### Finding a target Debye temperature within crystals of space group F-43m

Using PBEsol in VASP, we calculate the Debye temperature of 9 crystals of space group F-43m one by one until a value of 467 K, within 20 K, is found.

The mean atomic mass of each candidate is already known and is listed below.

| candidate | mean atomic mass (u) |
|---|---|
| ZrSi5N8 | 25 |
| TiAlCuW | 81 |
| Hf5SiN8 | 74 |
| BeMoO4 | 28 |
| HfSi5N8 | 31 |
| Hf5GeN8 | 77 |
| TiSi5N8 | 21 |
| MgGa4CdO8 | 39 |
| Li2GaRh | 47 |

In crystals of space group F-43m, as earlier results show, those with a higher mean atomic mass mostly have a lower Debye temperature. The search is directed accordingly.

The first candidate is TiSi5N8, with a Debye temperature of 1062 K. This is too high, so a crystal with a higher mean atomic mass comes next: Hf5SiN8, whose mean atomic mass is 74 u. It gives 475 K. No further crystals need to be examined, since this one meets the target within the tolerance.